The share of In replaced by Ga that gives In5Sb3P2 (Imm2) a chosen lattice parameter a

At what share of In replaced by Ga does In5Sb3P2 (Imm2) have a lattice parameter a of 4.268 Å, within 0.010 Å? PET-MAD-S 1.6 runs in UPET 0.3.1 are used to find out. At 0, 20, 60, 80 and 100 % a run is possible, and at no other setting.

The first run, at 100 %, gives 4.127 Å. Already at an end of the range, the first run gave a value that is too low. That leaves settings on one side only. Next is 60 %, which gives 4.270 Å.

Close enough to 4.268 Å. The search stops after two runs. Interpolation between the runs puts exactly 4.268 Å at roughly 60.6 %.